Here I determine the biaxial strain in the plane normal to [111] at which TlBr (CsCl type) reaches a volume per atom of 27.91 Å³, within 0.02 Å³, by calculation with LDA in the unnamed plane-wave code. I can only carry out calculations at -2.5, -2.08, -1.67, -1.25, -0.83, -0.42, 0, +0.83, +1.25, +1.67, +2.08 and +2.5 % and at no other setting.

Starting at 0 %, I get 28.30 Å³.

The result is too high. I know that stretching a crystal usually gives it more volume, so the next setting is -2.08 %. It gives 27.79 Å³.

The straight line through the last two runs crosses the target at about -1.59 %. I therefore calculate at -1.67 %, the nearest setting, which yields 27.87 Å³.

I choose -0.83 %, which lies between -1.67 % and 0 %, because the target lies between their results. This gives 28.07 Å³.

The target lies between the results at -1.67 % and -0.83 %, so I try -1.25 %, which lies between them. It gives 27.96 Å³.

Since -1.67 % and -1.25 % are adjacent settings whose results straddle the target of 27.91 Å³, and both fall outside the tolerance, no setting succeeds. I report -1.67 % as the closest, with 27.87 Å³, and an interpolated estimate of about -1.48 %.